Identification of a crystal with a given density among crystals of three elements

The question considered here is which of 10 crystals of three elements has a density of 3.8 g/cm³, within 0.2 g/cm³. The density is calculated for one candidate at a time with MACE-MPA-0 in MACE 0.3.16. The mean atomic mass is already known for each candidate and is listed below:

```
candidate  structure  mean atomic mass (u)
Ti8C3N          C222                  36.1
Cd3Te2Se        Imm2                 111.9
Ca2Co2O5      P4/mmm                  30.9
Zn3Cd5S8          Cm                  63.4
LaYN2         P4/mmm                  64.0
Ti3N2O3       Cmc2_1                  27.5
Ta3NbO8       P4/mmm                  63.6
ZrTa5N6         C2/m                  90.0
Ti3VO8         P-4m2                  26.9
NaNbO3           R3c                  32.8
```

Among crystals of three elements, a higher mean atomic mass has generally gone together with a higher density in earlier results, and the search makes use of this.

The first candidate is NaNbO3, for which the density comes out as 4.3 g/cm³. The value lies above the target. The search therefore turns to Ti3N2O3, whose mean atomic mass of 27.5 u is lower, and obtains 3.8 g/cm³. Since this result is within the tolerance, the crystal in question is the one looked for.